For In2S3 (R-3c), I need the strain along [0001] under uniaxial stress that brings the band gap to 1.810 eV, within 0.005 eV. The runs use LMBJ in VASP 6.6.1. Structural relaxation was done separately, with HSE06. I have no settings other than -0.75, 0, +0.75 and +1.5 % to work with.

I begin with 0 % and get 1.786 eV. The value is too low, and one run gives no direction. Second run at +0.75 %: 1.756 eV.

From a straight line through the last two runs: about -0.60 %. Next run at -0.75 %, the closest I can use. Result: 1.811 eV. Done. -0.75 % gives 1.811 eV, close enough to 1.810 eV.